# Which of the crystals of four elements has the wanted formation energy

Here is a search problem. Which of these 16 crystals of four elements has a formation energy of −1.9612 eV/atom to within 0.1000 eV/atom? We answer it with SevenNet 0.13.0 at the SevenNet-l3i5 level, one candidate after another.

We start from the mean nearest-neighbour distance of the candidates, which earlier calculations provide:

```
candidate,structure,mean nearest-neighbour distance (Å)
Ba2SrZr3O9,Amm2,2.2494
ReMoC2S2,P2/m,2.1685
BiSbP2O8,Pm,1.6475
ScAlCdTe4,I-4,2.7143
SnPbTeS,R3m,3.0222
RbKZn2F6,P4/mmm,2.2433
CaHf2SnO6,P4/mmm,2.2209
ZrHf2TiO8,Pm,2.0339
Hf4Te3SO20,Pm,1.7964
Sr2TiPbO6,Amm2,2.0770
SrCdPb2S6,I-42m,2.5931
LaLuTa2O8,P2,2.0006
SrCuBiS3,Cmcm,2.5664
Rb2TiAgF6,Fm-3m,2.2742
Al3Ga3As2P4,Cm,2.3911
La3Al2GaO9,P-3m1,2.0656
```

For crystals of four elements, earlier results show the mean nearest-neighbour distance and the formation energy mostly rising together, so a larger mean nearest-neighbour distance suggests a higher formation energy. That guides our choice. The first candidate is SnPbTeS. Its formation energy comes out as −0.4015 eV/atom. Too high a result points to a smaller mean nearest-neighbour distance, and SrCdPb2S6, at 2.5931 Å, is calculated next, yielding −0.4382 eV/atom. Since the result exceeds the target, the next candidate has a smaller mean nearest-neighbour distance. This is ReMoC2S2 (2.1685 Å), which gives 0.4546 eV/atom. The value for ReMoC2S2 went the wrong way. This shows that the mean nearest-neighbour distance is only a rough guide. Since the result exceeds the target, the next candidate has a smaller mean nearest-neighbour distance. This is BiSbP2O8 (1.6475 Å), which gives −1.9141 eV/atom. The result is close enough, so the search can stop here with this crystal.